Among 11 films with (0001) faces, one with a work function of 5.04 eV (tolerance 0.05 eV) is sought. Candidates are calculated one by one using PBEsol in Quantum ESPRESSO. Table of mean nearest-neighbour distances for all candidates, taken from earlier calculations:

```
candidate       crystal structure                     film  mean nearest-neighbour distance (Å)
Zr6SiCN2(0001)                  –  10 Å, Si at the surface                               2.2679
Co3Si(0001)              P6_3/mmc                    7.9 Å                               2.4136
Hf(0001)                      hcp                   10.0 Å                               2.9596
YZr(0001)                       –  11 Å, Zr at the surface                               3.1839
NiPt2(0001)             CdI2 type                   12.9 Å                               2.5745
Ag(0001)                      hcp                   11.8 Å                               2.8631
Ti3Pb(0001)              P6_3/mmc                    7.1 Å                               2.8484
Ru(0001)                      hcp                   12.7 Å                               2.5822
Cu3Sn(0001)              P6_3/mmc                    8.5 Å                               2.5996
Fe3Sn(0001)              P6_3/mmc                    4.3 Å                               2.4555
TiNiO3(0001)                  R-3                    9.0 Å                               1.8398
```

Earlier results for films with (0001) faces show that those with a larger mean nearest-neighbour distance mostly have a smaller work function. This guides the choice of candidates.

Starting with TiNiO3(0001), the calculated work function is 5.41 eV. Since the result is above target, Zr6SiCN2(0001) is chosen for its larger mean nearest-neighbour distance of 2.2679 Å. It gives 5.10 eV. Linear estimate from the last two points: mean nearest-neighbour distance about 2.3508 Å. The closest remaining candidate is Co3Si(0001), at 2.4136 Å, which yields 5.01 eV. This crystal meets the target, and no further candidates need to be checked.